### The biaxial strain in its plane at which Hf2SnSe3S3 (single layer) reaches a chosen mean nearest-neighbour distance

The task is to find the biaxial strain in its plane at which the mean nearest-neighbour distance of Hf2SnSe3S3 (single layer) reaches 2.6148 Å, within 0.0030 Å. We answer it with r2SCAN calculations in VASP. Calculations are available only at -3, -1.5, 0, +1.5 and +3 %, so the answer has to be chosen from among these settings.

The search opens with a run at 0 %, which gives 2.5906 Å. The result up to now is too low. It is known that stretching a crystal usually moves its atoms apart, so the setting should be changed in that sense, and we therefore try +1.5 %, obtaining 2.6036 Å. On a straight line through the last two points, the target lies at about +2.8 %. The closest setting we can use is +3 %, and there the result is 2.6165 Å. This is within the tolerance, so the search ends here after three runs.